## Thickness of a film with (11-20) faces required for a given mean nearest-neighbour distance in ZnCdTe2 (P3m1)

Task: find the thickness of a film with (11-20) faces at which ZnCdTe2 (P3m1) has a mean nearest-neighbour distance of 2.637 Å (tolerance 0.001 Å). Calculations are run with PBEsol in the unnamed code. Runs are possible only at the following settings: 6.6, 8.8, 11 and 13.3 Å.

At 13.3 Å, 2.650 Å is obtained. With the first value too high and the first setting already at the edge of the range, all remaining candidates lie on one side. The run at 11 Å followed, giving 2.646 Å. Not far enough yet. The next run is at 8.8 Å: 2.637 Å. This is within the tolerance, and the search ends.

All runs are collected below in the order performed.

| thickness (Å) | mean nearest-neighbour distance (Å) |
|---|---|
| 13.3 | 2.650 |
| 11 | 2.646 |
| 8.8 | 2.637 |